**Finding the biaxial strain in the (001) plane that gives GeO2 (rutile) a chosen minimum direct gap**

The target is a minimum direct gap of 1.17 eV for GeO2 (rutile), within 0.02 eV, and the variable to adjust is the biaxial strain in the (001) plane. Each run was a calculation with rev-vdW-DF2 in VASP. For this part of the report, the only settings that could be modelled were -2, -1, 0, +1 and +2 %.

The search began with a run at +2 %, giving 1.00 eV. The first run used the setting at one end of the available range, and the value it gave was too low. This meant that only the settings on one side of it were left to try, so the next run used +1 %, which gave 1.07 eV. A linear estimate based on the last two runs gives about −0.4 %. The nearest available setting is 0 %, and there the result is 1.16 eV. This lies close enough to the target of 1.17 eV, and the search was therefore stopped after three runs.